We're searching for the biaxial strain in the (001) plane that gives MgZn2O3 (Cm) an in-plane stress of −4.09 GPa, plus or minus 0.40 GPa, by running PBE in VASP at several settings. We can only run the calculation at a fixed set of settings, namely -2, -1, +1 and +2 %.

Starting at +1 %, the result is 1.99 GPa. The value so far is too high. We know that more stretching needs more tensile stress, so the next setting should lie on the side that corrects this. That points to −2 %, which gives −4.34 GPa.

That meets the target of −4.09 GPa within the tolerance. The search took two runs in total. An interpolation between the runs puts an exact −4.09 GPa at roughly −1.88 %.